Matching a target effective hole mass within crystals that contain aluminium

The aim is to find, among 12 crystals that contain aluminium, a crystal with an effective hole mass of 0.43 mₑ, to within 0.03 mₑ. Each candidate is calculated in turn with PBEsol in SIESTA 5.4.2. The table below lists the band gap of every candidate, taken from earlier calculations.

| candidate | band gap (eV) |
|---|---|
| LaScAl2O6 (Fm-3m) | 1.8 |
| YAl7N8 (P3m1) | 2.6 |
| ScAlO3 (R-3c) | 4.0 |
| AlBN2 (Pmc2_1) | 3.9 |
| Li2AlGaSe4 (Pc) | 2.4 |
| LaYAl2O6 (P4/mmm) | 3.1 |
| Li2AlGaTe2Se2 (P1) | 2.0 |
| LiAlO2 (R-3m) | 6.2 |
| Al3SbAs2 (I-4m2) | 1.1 |
| AlInAu2S4 (P222_1) | 0.7 |
| YAl2InN4 (I-4m2) | 1.1 |
| Al3Ga2AsP4 (Imm2) | 1.4 |

I rely on a trend from earlier results for crystals that contain aluminium: those whose band gap is larger mostly have an effective hole mass that is larger.

1. First, ScAlO3: 0.89 mₑ.
2. Above the target, so the next candidate should have a smaller band gap. Li2AlGaSe4, at 2.4 eV, gives 0.48 mₑ.
3. Drawing a straight line through the last two points, I expect the target at a band gap of roughly 2.2 eV. I pick Li2AlGaTe2Se2 (2.0 eV) and get 0.44 mₑ.

It matches the target of 0.43 mₑ, and I stop after three runs.